**Search among crystals that contain gallium for a given elastic constant C12**

Target: an elastic constant C12 of 163.4 GPa, within 4.0 GPa, among 12 crystals that contain gallium. Candidates are run one by one with PBEsol in VASP 6.6.1.

The formation energy of each candidate, known from earlier calculations:

\begin{tabular}{lrr}
\hline
candidate & structure & formation energy (eV/atom) \\
\hline
Ga4InP5 & I-4 & -0.36 \\
YGa2InO6 & R3 & -2.27 \\
AlGa4P5 & R3m & -0.44 \\
Ga3AsP2 & I-4m2 & -0.37 \\
AlGaSe3 & R32 & -0.61 \\
YGa3N4 & P-43m & -0.72 \\
Ga2Cd3O6 & R3m & -1.34 \\
GaInPt & half-Heusler & -0.48 \\
GaCuO2 & P6\_3/mmc & -1.41 \\
LiGaS2 & P-3m1 & -0.93 \\
MgGaIn2 & I-4m2 & -0.05 \\
Al2Ga2InP5 & R3m & -0.41 \\
\hline
\end{tabular}

Guide for crystals that contain gallium, from earlier results: a higher formation energy mostly comes with a lower elastic constant C12.

The search starts with GaCuO2, which gives 87.4 GPa. Too low. Next comes YGa2InO6, with a lower formation energy of -2.27 eV/atom, giving 162.4 GPa. This crystal is the one looked for, found after two runs.